Among 8 cadmium-doped crystals that contain antimony, the task is to find one with a substitution energy of 0.16 eV, within 0.04 eV. Candidates were run with PET-OMat-S+D3(BJ) in UPET, one by one.

Below, each candidate is listed with its change in volume per atom as found in earlier calculations.

\begin{tabular}{lrrr}
\hline
candidate & crystal structure & defect & change in volume (\%) \\
\hline
GaInSbP & Pm & Cd-doped, cell of 32 atoms & -0.59 \\
AlGa5Sb2As4 & Cm & Cd-doped, cell of 24 atoms & 1.28 \\
AlSb & Pa-3 & Cd-doped, cell of 32 atoms & 0.66 \\
AlGaSbAs & Pmm2 & Cd-doped, cell of 32 atoms & 0.94 \\
InB3Sb2P2 & R3m & Cd-doped, cell of 32 atoms & -0.65 \\
SbBr3 & R-3 & Cd-doped, cell of 32 atoms & -0.99 \\
BiSb3Te3Se3 & P1 & Cd-doped, cell of 30 atoms & -1.26 \\
Zn2Sn2SbAs3 & C2 & Cd-doped, cell of 32 atoms & 1.42 \\
\hline
\end{tabular}

Earlier data on cadmium-doped crystals that contain antimony point the way here. Those with a larger change in volume per atom mostly show a higher substitution energy. Starting with Cd-doped AlGa5Sb2As4, the calculated substitution energy is 1.04 eV. Above the target, so the search turns to a smaller change in volume per atom. For Cd-doped SbBr3, with a change in volume per atom of -0.99 %, the result is -0.28 eV. Below the target, so the search turns to a larger change in volume per atom. For Cd-doped AlSb, with a change in volume per atom of 0.66 %, the result is 0.14 eV. The search is finished: this is the crystal that was sought, found after three runs.